**The pressure needed for a chosen density in Co4Ni3Cu (Pmmm)**

For Co4Ni3Cu (Pmmm), which pressure brings the density to 9.712 g/cm³, within 0.010 g/cm³? We calculate it with LDA, using the unnamed code. Any run has to use one of 0, 2, 4 and 6 GPa. Settings in between are not available.

The first run, at 6 GPa, gives 9.943 g/cm³. So far the result is too high. The physics helps here: pressure raises the density. Following that, we run 4 GPa and obtain 9.869 g/cm³. A straight line through the last two runs reaches the target at about −0.2 GPa. The nearest available setting is 0 GPa, and it gives 9.715 g/cm³. This is close enough to 9.712 g/cm³, within the tolerance. The search ends after three runs.

The following table puts the runs described above side by side, in the sequence they were made.

| pressure (GPa) | density (g/cm³) |
|---|---|
| 6 | 9.943 |
| 4 | 9.869 |
| 0 | 9.715 |